Which biaxial strain in the (001) plane gives RuO2 (rutile) a volume per atom of 9.99 Å³, within 0.03 Å³, is determined here by calculations with PBEsol in Quantum ESPRESSO 7.5. Runs could be performed at -2.4, -1.2, 0, +1.2 and +2.4 % and at no other settings.

The first run, at 0 %, gives 10.29 Å³. The value so far was too high. Since stretching a crystal usually gives it more volume, the next run moved to -1.2 %, which gave 10.14 Å³. The last two runs, joined by a straight line, point to about -2.4 %. The closest available setting, -2.4 %, gives 9.98 Å³. The result falls within the tolerance, which concluded the search.